Target minimum direct gap among crystals of two elements

Which of 8 crystals of two elements has a minimum direct gap of 4.85 eV within 0.05 eV is determined by PBEsol0 calculations in PySCF 2.15.1, one candidate at a time. Structural relaxation preceded these calculations and was done with r2SCAN+D3(BJ). Each candidate's mean atomic mass is already available, as listed below.

```
candidate	structure	mean atomic mass (u)
GeS2	Ibam	45.58
InSe	P6_3/mmc	96.90
SnS2	Ibam	60.94
SiS2	Ibam	30.74
BS	P-3m1	21.44
BSe	P-3m1	44.89
BTe	P-3m1	69.20
HfS2	CdI2 type	80.87
```

Among crystals of two elements, a higher mean atomic mass has mostly gone with a smaller minimum direct gap in earlier results. The search uses this as a guide.

The first candidate is InSe, with a minimum direct gap of 1.66 eV.

The result is too low. Next is SiS2, whose mean atomic mass is lower (30.74 u), giving 4.83 eV.

This is within tolerance of the target, 4.85 eV, so this crystal is the one sought. The search took two runs.